# Biaxial strain in the (001) plane required for a target band gap in Sr2ZrHfO6 (I4/m)

Sr2ZrHfO6 (I4/m): the biaxial strain in the (001) plane is sought at which the band gap equals 3.808 eV within 0.010 eV. Runs use LDA in SIESTA 5.4.2. The available settings are limited to -0.8, 0, +0.8 and +1.6 %.

The search begins at 0 %, with a result of 3.838 eV. Since the value is too high and a single run gives no direction, the next run is at -0.8 %. Result: 3.843 eV.

The value moved away from the target, so the next run is on the other side, at +0.8 %. It gives 3.784 eV. Settings 0 % and +0.8 % are neighbours, and the target 3.808 eV falls between their results. Both lie outside the tolerance, so no setting is accepted. +0.8 % comes closest, with 3.784 eV. By linear interpolation the target corresponds to roughly +0.44 %.